Searching crystals of space group R3m for a given transverse speed of sound

There are 13 crystals of space group R3m to choose from, and the goal is a transverse speed of sound of 5.199 km/s within 0.100 km/s. Candidates are calculated in turn with PET-OMat-S in UPET 0.3.1. The following list gives the mean atomic mass of each candidate, known in advance.

| candidate | mean atomic mass (u) |
|---|---|
| CoIr2Ru2 | 129.1 |
| ZnAlSbS | 61.5 |
| InAuSb2 | 138.8 |
| WSi4C5 | 35.6 |
| AlHgSbSe | 107.1 |
| CrCdS2 | 57.1 |
| AlBP2 | 24.9 |
| ZnBe3SeS3 | 33.4 |
| ZnAlSbTe | 85.4 |
| Ti2Al3PtRu4 | 77.6 |
| ZnAlSbSe | 73.3 |
| GdYPt2Sb2 | 146.6 |
| Si4Ge7Sn3 | 69.8 |

Among crystals of space group R3m, a higher mean atomic mass has mostly gone with a lower transverse speed of sound in earlier results, so the next candidate is chosen accordingly.

The first candidate is Si4Ge7Sn3, with a transverse speed of sound of 2.799 km/s. The last result lies below the target. Going to a lower mean atomic mass, the choice is ZnBe3SeS3 with 33.4 u, giving 3.907 km/s. That is too low, so the next pick has a lower mean atomic mass: AlBP2, with 24.9 u. It gives 5.189 km/s. This is close enough to 5.199 km/s, and the search ends here after three runs.